### Screening films with (111) faces by their surface energy

Here is our question. Which of 8 films with (111) faces has a surface energy of 1.742 J/m², within 0.060 J/m²? We calculate the surface energy for one candidate at a time, using CHGNet 0.3.0 in the chgnet package. The next table shows one known value per candidate. It is the mean nearest-neighbour distance, taken from earlier calculations.

| candidate | crystal structure | film | mean nearest-neighbour distance (Å) |
|---|---|---|---|
| Ir(111) | fcc | 13.3 Å | 2.70 |
| Sn(111) | fcc | 8.2 Å | 3.30 |
| ScPt3(111) | Cu3Au type | 6.9 Å | 2.79 |
| Pd3Sn(111) | Cu3Au type | 13.8 Å | 2.81 |
| MgAg3(111) | Cu3Au type | 7.2 Å | 2.91 |
| Mo(111) | bcc | 7.3 Å | 2.59 |
| FeNi3(111) | Cu3Au type | 4.0 Å | 2.47 |
| YSn3(111) | Cu3Au type | 5.4 Å | 3.19 |

For films with (111) faces, a larger mean nearest-neighbour distance mostly goes with a lower surface energy. Earlier results show this. It helps us pick the next candidate. We start with MgAg3(111). The calculation gives 0.370 J/m². This result is too low. So we pick a crystal with a smaller mean nearest-neighbour distance. We choose Mo(111), whose mean nearest-neighbour distance is 2.59 Å. It gives 2.421 J/m². By a straight line through the last two points, the target lies near 2.70 Å in mean nearest-neighbour distance. Ir(111) (2.70 Å) is nearest and gives 1.641 J/m². This search ends without finding the wanted crystal. The results so far narrow the mean nearest-neighbour distance down to a range. The search rule narrows it in the same way. That range runs from 2.59 Å to 2.70 Å. No untried candidate has a mean nearest-neighbour distance inside it. The closest we came was Ir(111), at 1.641 J/m².